**Target ionisation energy: a search among films that contain sulfur**

The aim is to find, among 10 films that contain sulfur, one with an ionisation energy of 4.18 eV within 0.07 eV. Candidates are calculated one by one using PBE+D3(BJ) in VASP 6.6.1. The crystal structures were relaxed beforehand with PBEsol.

Each candidate's band gap has already been calculated. The values are summarised in the table below.

| candidate | crystal structure | film | band gap (eV) |
|---|---|---|---|
| GaCuTeS(11-20) | R3m | 4.0 Å | 1.700 |
| Zn3SeS2(11-20) | P3m1 | 3.9 Å | 2.731 |
| MgZn3S4(11-20) | P3m1 | 9.6 Å | 2.806 |
| Zn3Cd2S5(11-20) | R3m | 7.8 Å | 2.248 |
| Rb2S3(100) | Cmc2_1 | 11.0 Å | 1.472 |
| Na3LiS4(11-20) | P-6m2 | 6.5 Å | 1.259 |
| Zn3Hg2SeS4(11-20) | R3m | 7.9 Å | 1.645 |
| Zn2SeS(11-20) | R3m | 3.9 Å | 2.665 |
| Na3PS4(001) | I-43m | 6.9 Å | 2.678 |
| CdPbS2(10-10) | R-3m | 3.5 Å | 0.636 |

In earlier results for films that contain sulfur, crystals whose band gap is larger mostly have an ionisation energy that is higher as well. This trend steers the search.

1. The calculation for Zn3SeS2(11-20), the first candidate, yields an ionisation energy of 5.93 eV.
2. As the value exceeds the target, a crystal with a smaller band gap is chosen next. This is Na3LiS4(11-20), at 1.259 eV, and the result is 4.17 eV.

That matches the target within the tolerance, and the search stops.